## Step by step: choosing the pressure for a wanted lattice parameter c in Sr2ZrO4 (I4/mmm)

Our goal was a lattice parameter c of 12.7004 Å, within 0.0200 Å, for Sr2ZrO4 (I4/mmm). The question was which pressure gave this, and we found out by calculation with rigid-ion Morse in LAMMPS 22 Jul 2025. We restricted ourselves to 0, 4, 8 and 12 GPa, because no calculations could be carried out at any other setting.

At 0 GPa, the first calculation gave 13.0289 Å. We were too high at this stage. Since pressure usually shortens the lattice parameters, we moved to 8 GPa, on the side that should correct this. That run gave 12.7143 Å. The value lay within the tolerance, and the search was complete after two runs.